Search over share of Au replaced by Ag for a set volume per atom in Au8Sn (I4/mmm)

r2SCAN calculations in the unnamed code are used to find the share of Au replaced by Ag that gives Au8Sn (I4/mmm) a volume per atom of 18.024 Å³. A result within 0.009 Å³ counts as a match. No setting other than 0, 25, 50, 87.5 and 100 % is open for a run.

The first calculation is done at 0 %. It gives 18.127 Å³. The search began at the end of the range. That first value was too high. So the remaining settings all lie on one side. Next comes 25 %, which gives 18.059 Å³. The last step went the right way but not far enough. The next run is at 50 %, further on. It gives 18.027 Å³. The search ends here, after three runs. The result is within the tolerance.